The task is to find, among 9 point defects in crystals that contain gold, the one with a change in volume per atom of −4.22 % within 0.30 %. Calculations with LDA in GPAW treat the candidates one by one. For each candidate, the distance to the site's neighbours is already known from earlier calculations:

```
candidate,crystal structure,defect,mean distance to neighbours (Å)
Ti3Au,Pm-3n,16.7% Hf,2.95
AuSn,NiAs type,25% Pd,2.73
Hf2Al3Au,R-3m,25% Zr,3.09
AgAu2Sn,P-6m2,"Bi-doped, cell of 32 atoms",2.86
Y3Au3Sb4,I-43d,16.7% Hg,2.93
AgAuPd4Sn4,Pm,25% Sb,2.87
Ba2AgAuBi2,P-6m2,"Pb-doped, cell of 24 atoms",3.01
AgAuF4,I4/mcm,"Zn-doped, cell of 24 atoms",2.16
Cu2AuBi3,P-3m1,25% Li,2.82
```

For point defects in crystals that contain gold, earlier results link a larger distance to the site's neighbours to a larger change in volume per atom in most cases. The choice of the next candidate follows this trend.

The search starts with AgAuPd4Sn4 with 25% Sb, whose change in volume per atom comes out at 0.72 %.

That is too high, so the next candidate has a smaller distance to the site's neighbours: Zn-doped AgAuF4, with a distance to the site's neighbours of 2.16 Å. It gives −4.39 %.

This crystal is the one the search looks for, so the search stops here.